Calculations with PET-OMat-S+D3(BJ) in UPET 0.3.1 are made for one candidate at a time, to find which of 11 crystals of three elements has an elastic constant C44 of 26.90 GPa within 2.00 GPa.

For each candidate, the volume per atom from earlier calculations is shown in the table.

<table>
<tr><th>candidate</th><th>structure</th><th>volume per atom (Å³)</th></tr>
<tr><td>ScInN2</td><td>R3m</td><td>15.0</td></tr>
<tr><td>NbGaO4</td><td>I-4m2</td><td>12.6</td></tr>
<tr><td>Al2SeS</td><td>P6_3mc</td><td>23.0</td></tr>
<tr><td>Hg4Te3Se</td><td>P3m1</td><td>33.8</td></tr>
<tr><td>Al3Ga5S8</td><td>P3m1</td><td>21.3</td></tr>
<tr><td>ZnHgI4</td><td>P-4m2</td><td>37.8</td></tr>
<tr><td>ScInN2</td><td>P-4m2</td><td>15.0</td></tr>
<tr><td>AlInS3</td><td>R3c</td><td>19.2</td></tr>
<tr><td>Zr2SeS3</td><td>P3m1</td><td>22.5</td></tr>
<tr><td>Al4AsP3</td><td>R3m</td><td>20.9</td></tr>
<tr><td>Si3Ge3N8</td><td>P-6</td><td>11.4</td></tr>
</table>

The choice is guided by earlier results for crystals of three elements, in which those with a larger volume per atom mostly have a lower elastic constant C44.

For Hg4Te3Se, taken first, the elastic constant C44 is found to be 10.50 GPa.

This is too low, so a crystal with a smaller volume per atom is taken next: Zr2SeS3, with 22.5 Å³. It gives 14.40 GPa.

The result falls short of the target, and a candidate with a smaller volume per atom is therefore chosen, namely AlInS3 (19.2 Å³). It yields 28.83 GPa.

The target value of 26.90 GPa is reached with this crystal, after three runs in total.